The aim was a density of 5.33 g/cm³ for Ti4AlCoN2 (P-6m2), to within 0.01 g/cm³, by adjusting the pressure. The calculations used PBEsol in VASP. No settings other than 0, 1.5, 3 and 4.5 GPa can be used for the runs.

At 0 GPa, the calculation gives 5.25 g/cm³. At this point the result is too low. It is known that pressure raises the density, so the search moves to 1.5 GPa. This gives 5.29 g/cm³. Drawing a straight line through the two most recent points puts the target near 3.0 GPa, so the next run is at 3 GPa, the closest setting available, and it yields 5.33 g/cm³. This lies within the tolerance, so the search ends here.